The goal is a crystal with a band gap of 1.53 eV, within 0.10 eV, from a pool of 13 crystals that contain caesium. Calculations with r2SCAN, run in VASP, check the candidates one by one. Before these calculations, the crystal structures were relaxed with PBEsol.

The mean atomic masses of all candidates are known from the start:

```
candidate             mean atomic mass (u)
CsNiCl3 (P6_3/mmc)                    59.6
Cs2OsBr3Cl3 (Fmm2)                    89.1
Cs2ZnCl4 (P2_1/m)                     67.6
CsMnAs (P4/nmm)                       87.6
Cs2LiInCl6 (P4/mmm)                   60.0
CsNaH2O2 (Pm)                         31.7
Cs2Sn2I3Cl3 (P-4m2)                   99.0
CsKMnF4 (I4mm)                        43.3
CsAuICl2 (Fmmm)                      105.5
CsRbPbI5Br (Imm2)                    126.7
Cs2PdCl4 (P4/mmm)                     73.4
Cs2GeSnBr3Cl3 (Pmmm)                  80.3
Cs2AuBiBr6 (P4/mmm)                  115.1
```

Earlier results for crystals that contain caesium show that those with a higher mean atomic mass mostly have a smaller band gap. This guides the choice of the next candidate. First up is Cs2OsBr3Cl3, which gives 0.00 eV. Since the result is too low, the search turns to Cs2LiInCl6, whose mean atomic mass is lower at 60.0 u. Its result is 1.46 eV. This crystal meets the target, and the search stops here.